Here 10 crystals that contain germanium are screened for an electronic permittivity of 5.5, within 0.1. The electronic permittivity of each candidate is computed separately with r2SCAN+D3(BJ)-ATM in the unnamed plane-wave code. Earlier calculations give the band gap of every candidate. These values are collected in the table below.

| candidate | band gap (eV) |
|---|---|
| Sr2HfGeO6 (Fm-3m) | 5.4 |
| CdGeO3 (R-3) | 2.4 |
| Zr2SiGeO8 (I-4m2) | 5.3 |
| GeSn3S8 (I-42m) | 1.4 |
| Mg2SiGeP4 (I-4) | 1.7 |
| GeS2 (P4_2/nmc) | 1.5 |
| MgGeO3 (Cmcm) | 3.7 |
| Ge3N4 (Fd-3m) | 2.7 |
| GeO2 (rutile) | 2.6 |
| Ti2SiGeO8 (I-4m2) | 3.1 |

Earlier results for crystals that contain germanium point to a relation between band gap and electronic permittivity. A larger band gap mostly comes with a lower electronic permittivity. The search is guided by this relation. The first candidate is GeO2. Its electronic permittivity comes out as 4.0. Being below the target, this calls for a candidate with a smaller band gap. GeSn3S8, at 1.4 eV, gives 5.7. A straight line through the last two results puts the target at a band gap of about 1.5 eV. Of the crystals left, GeS2 comes nearest (1.5 eV) and gives 5.5. The result meets the target of 5.5 within the tolerance. This crystal is the one sought, and the search ends after three runs.